At which pressure does the density of SrSnPb2 (P4/mmm) come to 8.519 g/cm³, to within 0.020 g/cm³? We answer this question with PET-MAD-S 1.6 calculations in UPET 0.3.1. Calculations are available only at the following settings: 0, 0.5, 1 and 1.5 GPa.

We begin at 0 GPa, which yields 8.404 g/cm³.

As the value found so far is too low and pressure raises the density, the search continues with 0.5 GPa. The result at this setting is 8.510 g/cm³.

This value is close enough to 8.519 g/cm³, and the search is complete after two runs.